## Selecting among crystals of space group P1 by band gap

The task is to find which of 13 crystals of space group P1 has a band gap of 4.4 eV, within 0.2 eV. The band gap is calculated for one candidate at a time with PBEsol in VASP 6.6.1. The table below collects the formation energy of all candidates, as obtained in earlier calculations.

```json
[
  {"candidate": "In2CdSnAs3P", "formation energy (eV/atom)": -0.13},
  {"candidate": "Ni4Bi3AsP4", "formation energy (eV/atom)": -0.17},
  {"candidate": "ZrSi2GeO8", "formation energy (eV/atom)": -2.64},
  {"candidate": "Al2GaInN4", "formation energy (eV/atom)": -0.87},
  {"candidate": "Mg6Zn4CdHgO12", "formation energy (eV/atom)": -1.95},
  {"candidate": "ZrSi3Ge2O12", "formation energy (eV/atom)": -2.54},
  {"candidate": "Ta4Nb2CN2", "formation energy (eV/atom)": -0.95},
  {"candidate": "Si3Sn", "formation energy (eV/atom)": 0.18},
  {"candidate": "Cs4H4Se3SO16", "formation energy (eV/atom)": -1.32},
  {"candidate": "Al3In2BN6", "formation energy (eV/atom)": -0.88},
  {"candidate": "AlGa3InBP6", "formation energy (eV/atom)": -0.32},
  {"candidate": "La8Se3S5O4", "formation energy (eV/atom)": -2.68},
  {"candidate": "GaAlAs2", "formation energy (eV/atom)": -0.36}
]
```

In crystals of space group P1, the band gap is mostly smaller when the formation energy is higher, as earlier results show. The search uses this trend to pick candidates.

The search starts with In2CdSnAs3P, which gives 0.0 eV. Too low. The next candidate, ZrSi2GeO8, has a lower formation energy of -2.64 eV/atom and gives 4.5 eV. With this value inside the tolerance, the crystal is the one sought, and the workflow finishes after two runs.